### Adjusting the strain along [0001] under uniaxial stress to reach a target transverse strain in AlAs (wurtzite)

Here we search for the strain along [0001] under uniaxial stress that gives AlAs (wurtzite) a transverse strain of −0.35 %, to within 0.04 %. The calculations are done with PET-MAD-S 1.6, using UPET. Before we look for an answer, keep in mind that calculations can only be run at a fixed set of settings, namely -2, -1, +1 and +2 %.

To start, we run the calculation at −2 %. It gives 0.38 %. The value so far is too high. We know that a crystal that is stretched in one direction usually shrinks across it, so the next setting should lie on the side this points to. We try +1 %, which gives −0.17 %. If we draw a straight line through the last two results, it meets the target at roughly +2.0 %. We take the closest available setting, +2 %, and get −0.33 %. That result lies within the tolerance, and we can stop here. The search took three runs.

To keep track of the steps, all runs are collected here in the order they were carried out.

| strain (%) | transverse strain (%) |
|---|---|
| −2 | 0.38 |
| 1 | −0.17 |
| 2 | −0.33 |